Which of 11 crystals of space group Pm that contain arsenic has a Young's modulus of 60.35 GPa, within 3.00 GPa? The Young's modulus is calculated for one candidate at a time with PET-OMAD-S in UPET.

The table lists the mean nearest-neighbour distance of each candidate, taken from earlier calculations.

```
candidate        mean nearest-neighbour distance (Å)
Ga5InAs4P2                                      2.42
AlGaIn6Sb4As4                                   2.63
Al2Ga2In4Sb3As5                                 2.56
RbLaAl2As2                                      2.76
KLaAl2As2                                       2.74
Nb2SbAsO10                                      1.89
NaLaAl2As2                                      2.68
Al3Ga2In3As8                                    2.49
In6AsP5                                         2.55
Ga3InSb2As2                                     2.53
Al5GaAs2P4                                      2.38
```

For crystals of space group Pm that contain arsenic, the Young's modulus mostly falls as the mean nearest-neighbour distance rises. Earlier results show this. The choice of the next candidate follows it. The first run is for KLaAl2As2. Its Young's modulus is 33.40 GPa. Below the target. The search turns to Al3Ga2In3As8, whose mean nearest-neighbour distance is 2.49 Å, a smaller value. Its result is 77.25 GPa. By a straight line through the last two results, the target lies at a mean nearest-neighbour distance of about 2.59 Å. Among those not yet calculated, Al2Ga2In4Sb3As5 is closest, with 2.56 Å. Its result is 60.95 GPa. That is close enough to 60.35 GPa. This crystal is the one looked for.